This search covered 11 crystals of space group P1 and sought a band gap of 1.812 eV, within 0.100 eV. Each candidate was calculated individually with r2SCAN using VASP. Prior calculations supplied the formation energy for the candidates, which is tabulated as follows.

```
candidate	formation energy (eV/atom)
YZn2InSi2N6	-0.9655
Al3GaTe2Se2S2	-0.8814
Al2GaInSb4	-0.2331
HfTi3Se8	-1.1342
La3Y3TaNbO14	-3.7193
Zn3Cd8HgSe10S2	-0.7281
Hf2Sn2Te3Se4S	-0.6345
MgZnCdO3	-1.8929
Si3GeO8	-2.6797
Cu3AgGe2S6	-0.3776
Ga6In6Sb9AsP2	-0.2497
```

Among crystals of space group P1, a higher formation energy had mostly gone with a smaller band gap in earlier results, and this was used to select the next candidate. First, 2.204 eV was obtained for Al3GaTe2Se2S2. As the result was too high, Hf2Sn2Te3Se4S followed, with a higher formation energy of -0.6345 eV/atom. It gave 0.789 eV. From a straight line through the two latest results, the target was expected near a formation energy of -0.8130 eV/atom. We therefore calculated Zn3Cd8HgSe10S2, with -0.7281 eV/atom, and obtained 1.088 eV. The interval from -0.8814 eV/atom to -0.7281 eV/atom in formation energy was indicated by the results and the search rule as the location of the wanted crystal. No untried candidate lay within it, so the search was closed. The closest computed value was that of Al3GaTe2Se2S2, 2.204 eV.